Selection of a crystal from crystals of space group P-43m by its elastic constant C12

Which of 13 crystals of space group P-43m has an elastic constant C12 of 74.50 GPa, within 4.00 GPa? The elastic constant C12 is calculated for one candidate at a time, with PET-OMat-S in UPET.

The following table lists the candidates together with their formation energy, taken from earlier calculations.

```
candidate  formation energy (eV/atom)
AlIn3P4                        -0.325
Rb4MoS4                        -0.880
Mg3Cu3As4                      -0.141
Si7C                            0.161
Ti3SnC4                         0.103
Sn5C3                           0.919
Si3As4                         -0.008
Sr4GeBr4                       -1.517
GaIn3P4                        -0.265
Zn3Cu3P4                        0.033
Mo3SiC4                         0.417
Si3Ge4Sn                        0.067
Zn4TeSe3                       -0.636
```

A trend known from earlier results for crystals of space group P-43m was used: a higher formation energy mostly goes with a higher elastic constant C12. For the first candidate, Rb4MoS4, a value of 7.26 GPa is found. Since the value is too low, a candidate with a higher formation energy is chosen. Zn3Cu3P4 (0.033 eV/atom) gives 75.18 GPa. Zn3Cu3P4 gives 75.18 GPa and thus meets the target of 74.50 GPa, after two runs in total.